Goal: find which of 13 crystals with the Heusler structure comes to a Fermi velocity of 1.60 ×10⁵ m/s, within 0.40 ×10⁵ m/s. I ran PBE in GPAW 26.7.0, one candidate after another. The volume per atom of each candidate is already known from earlier calculations, and I list it in the table below.

```json
[
  {"candidate": "Mn2AlW", "volume per atom (Å³)": 12.8},
  {"candidate": "LiMg2Zn", "volume per atom (Å³)": 18.2},
  {"candidate": "MnNi2Sb", "volume per atom (Å³)": 13.9},
  {"candidate": "LiGa2Pd", "volume per atom (Å³)": 14.8},
  {"candidate": "AlFe2Mo", "volume per atom (Å³)": 12.5},
  {"candidate": "Li2LuMg", "volume per atom (Å³)": 21.9},
  {"candidate": "MnAlFe2", "volume per atom (Å³)": 11.5},
  {"candidate": "Mg2ZnAg", "volume per atom (Å³)": 18.2},
  {"candidate": "Li2LaSn", "volume per atom (Å³)": 21.8},
  {"candidate": "Li2MnSn", "volume per atom (Å³)": 16.6},
  {"candidate": "Al2CoRu", "volume per atom (Å³)": 12.7},
  {"candidate": "Li2MgTl", "volume per atom (Å³)": 19.4},
  {"candidate": "Al2NiCu", "volume per atom (Å³)": 12.7}
]
```

Among crystals with the Heusler structure, a larger volume per atom has mostly gone with a higher Fermi velocity in earlier results, so I let that guide which candidate to try.

For Li2LaSn, the first one I calculated, the Fermi velocity is 6.24 ×10⁵ m/s. To bring the value down I chose LiMg2Zn, with a smaller volume per atom (18.2 Å³). It gives 10.92 ×10⁵ m/s. The result for LiMg2Zn moved away from the target, against the rule of thumb, so volume per atom is not all that counts. I continued the search. To bring the value down I chose AlFe2Mo, with a smaller volume per atom (12.5 Å³). It gives 1.79 ×10⁵ m/s. This is the crystal I was looking for, so the search ends here.